# Mean nearest-neighbour distance of InNi2 (P6_3/mmc) and the pressure required for a given value

At what pressure does the mean nearest-neighbour distance of InNi2 (P6_3/mmc) reach 2.467 Å, within 0.001 Å? Calculations with PBEsol in VASP are used to answer this. The available runs are limited to the settings 0, 1.5, 3, 4.5 and 6 GPa.

The search begins at 4.5 GPa, which gives 2.474 Å. It is known that pressure usually brings the atoms closer together. With the current value too high, the appropriate next setting is therefore 6 GPa, giving 2.467 Å. The result meets the target within the tolerance, and the search stops here, after two runs.